### Which of the crystals that contain iron comes closest to the wanted density

Which of 9 crystals that contain iron has a density of 17.191 g/cm³, within 0.200 g/cm³? The density is calculated with PBEsol in VASP, one candidate at a time.

The candidates and their known mean atomic masses are listed here.

\begin{tabular}{lr}
\hline
candidate & mean atomic mass (u) \\
\hline
Fe2CoPt5 (I4/mmm) & 143.25 \\
Sr3Fe2O5 (Immm) & 45.45 \\
Fe2Ni3Pd2Pt (Pmm2) & 86.96 \\
Fe7CoB4 (Cmm2) & 41.09 \\
GaFe3 (Fm-3m) & 59.31 \\
FeSO4 (Pnma) & 25.32 \\
Fe3Ag3Sb2 (P4mm) & 91.83 \\
Mn2FeNi4Pt (Pmm2) & 74.45 \\
FeCo2Pd5 (Pm) & 88.23 \\
\hline
\end{tabular}

Among crystals that contain iron, a higher mean atomic mass has mostly gone with a higher density in earlier results. The choice of candidates follows this. Starting with Mn2FeNi4Pt, the result is 10.797 g/cm³. A value below the target calls for a higher mean atomic mass. The choice is Fe2CoPt5, whose mean atomic mass is 143.25 u, and its result is 17.243 g/cm³. The target was 17.191 g/cm³. This crystal meets it within the tolerance, so the search stops here.